Search among 9 crystals of two elements for a shear modulus of 33.62 GPa, within 5.00 GPa. Each shear modulus is calculated separately, with PBE in GPAW.

We start from known values. Earlier calculations give the following volume per atom for the candidates:

| candidate | volume per atom (Å³) |
|---|---|
| HfAl (P4/mmm) | 18.93 |
| PtRe (Pmma) | 15.06 |
| CuIr (P4/mmm) | 13.45 |
| SiO2 (I4_1/amd) | 8.95 |
| Cu3Pd (Cu3Au type) | 12.95 |
| Ni3Ge (Cu3Au type) | 11.44 |
| GeC (zinc blende) | 12.30 |
| SiSn (P-3m1) | 27.47 |
| Fe3Ge (Cu3Au type) | 12.13 |

For crystals of two elements, a larger volume per atom mostly goes with a lower shear modulus. We use this to pick the next candidate. Fe3Ge is calculated first. It gives 70.90 GPa. Too high. Next comes a crystal with a larger volume per atom, HfAl (18.93 Å³). Result: 62.38 GPa. The result is above the target. So the next pick is SiSn, with a larger volume per atom of 27.47 Å³. It gives 20.83 GPa. Summary of the search. Expected range of the volume per atom: 18.93 Å³ to 27.47 Å³. Untried candidates in that range: none. Closest result: SiSn, with 20.83 GPa. The search ends without finding the wanted crystal.